Adjusting share of Si replaced by Al to reach a target distance to the site's neighbours in Si7Ge (Cm)

This search looks for the share of Si replaced by Al that brings the distance to the site's neighbours of Si7Ge (Cm) to 2.3601 Å within 0.0050 Å. All runs use r2SCAN in GPAW 26.7.0. Runs are possible only at the following settings: 0, 3.57, 7.14 and 14.29 %.

The search begins at 7.14 %, which gives 2.4331 Å. That is too high, and one run does not show which way to go, so a second run follows at 14.29 %. It gives 2.4529 Å. Next comes 3.57 %, on the other side, because the last step moved away from the target. The result is 2.4282 Å. Not far enough yet. Continuing in the same direction to 0 % gives 2.3615 Å. The search is complete after four runs, since the value meets the tolerance.